**Searching crystals that contain aluminium for a chosen Young's modulus**

Out of 12 crystals that contain aluminium, which one comes to a Young's modulus of 90.22 GPa, within 4.00 GPa? We check the candidates one after another with PET-MAD-S 1.6 in UPET. From previous calculations, the candidates have these values of formation energy:

| candidate | structure | formation energy (eV/atom) |
|---|---|---|
| Al2InAsP4 | P3m1 | -0.297 |
| AlGaIn4Sb6 | Cm | -0.229 |
| AlB4As5 | R3m | -0.059 |
| AlGa2SbP2 | Cm | -0.433 |
| Al7AsP6 | R3m | -0.717 |
| Al3Ga3As2N4 | P3m1 | -0.625 |
| Al3GaInSb5 | R3m | -0.242 |
| Mg10AlTl | C2 | -0.004 |
| Al6Sb3As2P | P31m | -0.391 |
| AlGaIn2SbAs3 | Amm2 | -0.364 |
| AlGaIn4P6 | P3m1 | -0.423 |
| AlIn3SbP3 | Aem2 | -0.368 |

Among crystals that contain aluminium, a higher formation energy has mostly gone together with a lower Young's modulus in earlier results. That helps decide which candidate to try.

First up is Al7AsP6, and its Young's modulus is 115.83 GPa. The value lies above the target. A crystal with a higher formation energy should help, so Al3Ga3As2N4 (-0.625 eV/atom) is next, giving 152.70 GPa. Al3Ga3As2N4 breaks the rule of thumb. Its result lies further from the target, which shows that the formation energy alone does not decide the outcome. Since the value is too high, AlIn3SbP3 is tried next, having a higher formation energy of -0.368 eV/atom. It yields 77.24 GPa. The last two results, joined by a straight line, reach the target at a formation energy of about -0.412 eV/atom. Among the remaining crystals, AlGaIn4P6 is nearest with -0.423 eV/atom, giving 89.97 GPa. With this result, the search is over: this is the crystal we wanted, found after four runs.